We look for the share of In replaced by Al that brings the lattice parameter c of In2O3 (R-3c) to 13.305 Å, with a tolerance of 0.005 Å. The calculations use r2SCAN as implemented in VASP 6.6.1. We can run calculations at 0, 25, 50, 75 and 100 %, and at no other settings.

We start at 25 %, which gives 14.083 Å. Since the result is too high and the direction is not yet known, a second run at 50 % is needed. It yields 13.320 Å. That moved toward the target without reaching it, so the next run goes further, to 100 %, and gives 12.986 Å. The target lies between the results at 50 % and 100 %, so we try 75 %, which lies between them. It gives 13.307 Å. This meets the tolerance, and the search ends here, having taken four runs in total. If we interpolate between the runs, the point where the result equals 13.305 Å lies near 75.2 %.